## Tuning the mean nearest-neighbour distance of MgZn7S8 (P3m1) by biaxial strain in the (0001) plane

At which biaxial strain in the (0001) plane does the mean nearest-neighbour distance of MgZn7S8 (P3m1) come to 2.3707 Å, within 0.0007 Å? We answer this with MACE-MPA-0 calculations in MACE. Runs are available at 0, +1, +2 and +3 % and at no other setting.

We start at 0 % and obtain 2.3640 Å.

With the value too low, the study turns to the side that the physics favours, because stretching a crystal usually moves its atoms apart. It runs +2 % and obtains 2.3752 Å.

From the last two runs, a linear estimate puts the target at about +1.2 %. The run at +1 %, the nearest available setting, returns 2.3707 Å.

The result lies within the tolerance, which ends the search after three runs.